For SiGe5Sn2 (P3m1), the volume per atom should come to 24.734 Å³, within 0.020 Å³. Calculations with LDA in GPAW determine the strain along [0001] under uniaxial stress needed. Calculations are available only at the following settings: 0, +0.75, +1.5 and +2.25 %.

A first calculation at +1.5 % yields 24.872 Å³. So far the result is too high. It is known that stretching a crystal usually gives it more volume. The search therefore continues with +0.75 % and obtains 24.748 Å³. With 24.748 Å³ at +0.75 %, the target of 24.734 Å³ is met. The search took two runs.